Matching a target effective electron mass among crystals that contain niobium

The question was which of 11 crystals that contain niobium had an effective electron mass of 0.27 mₑ, within 0.03 mₑ. The effective electron mass was calculated for one candidate at a time with r2SCAN in the unnamed plane-wave code.

Below, each candidate is listed with its band gap, taken from earlier calculations.

```json
[
  {"candidate": "TaNbO5", "structure": "Pmc2_1", "band gap (eV)": 3.24},
  {"candidate": "YNbO4", "structure": "C2/m", "band gap (eV)": 3.84},
  {"candidate": "Sr2ScNbO6", "structure": "Fm-3m", "band gap (eV)": 3.27},
  {"candidate": "LaNbPb2O6", "structure": "Pmm2", "band gap (eV)": 2.20},
  {"candidate": "CsNbWO6", "structure": "Imma", "band gap (eV)": 3.13},
  {"candidate": "ScNbO4", "structure": "I4_1/a", "band gap (eV)": 3.84},
  {"candidate": "NbAsO4", "structure": "Cmmm", "band gap (eV)": 0.52},
  {"candidate": "TaNbGa2O8", "structure": "I-42d", "band gap (eV)": 2.55},
  {"candidate": "Rb2KTaNb2O9", "structure": "P3m1", "band gap (eV)": 2.85},
  {"candidate": "Ba2SrCaNb2O9", "structure": "P-3m1", "band gap (eV)": 3.44},
  {"candidate": "Li2TaNbSe6", "structure": "R3", "band gap (eV)": 0.90}
]
```

Earlier results for crystals that contain niobium showed that those with a larger band gap mostly had a larger effective electron mass, and this guided the choice of candidates.

First, Li2TaNbSe6 was taken, giving an effective electron mass of 0.53 mₑ.

To bring the value down, NbAsO4 was calculated next, its band gap being 0.52 eV and thus smaller. The result was 0.28 mₑ.

As this crystal met the target of 0.27 mₑ, it was taken as the result of the search.